The density of B5As2P3 (R3m) is to be brought to 3.795 g/cm³, within 0.010 g/cm³, by choosing the biaxial strain in the (0001) plane. Calculations use r2SCAN in VASP. Only the settings 0, +1, +2 and +3 % are available for calculation.

Run 1 is at 0 % and gives 3.957 g/cm³. The last result was too high. The relevant physical fact is that stretching a crystal usually lowers its density. Accordingly, +1 % was chosen next. This run gave 3.888 g/cm³. A linear estimate gives about +2.3 %. The nearest setting that can be used is +2 %. It gives 3.819 g/cm³. The change was in the right direction but too small. A run further on, at +3 %, gives 3.752 g/cm³. The results for +2 % and +3 % lie on either side of the target of 3.795 g/cm³. These two settings are neighbours in the available set. Both results miss the tolerance. The nearer one belongs to +2 % and equals 3.819 g/cm³. The target would be reached at about +2.4 % on a straight line between them.